Using SevenNet-l3i5 in SevenNet 0.13.0, the share of Ni replaced by Cu is varied until the Young's modulus of Co3Ni5 (P2/m) lies within 5.00 GPa of 232.24 GPa. Runs are possible at 0, 20, 60, 80 and 100 % only, so the answer has to be one of these settings.

With the setting at 60 %, the first result is 194.11 GPa.

A second run at 0 % is needed, because the value is too low and one point alone does not show the direction. It gives 266.79 GPa.

From a linear estimate through the last two runs, the target lies near 29 %, so the next run is at 20 %, the closest setting available. It gives 233.67 GPa.

With this value inside the tolerance, the search stops after three runs.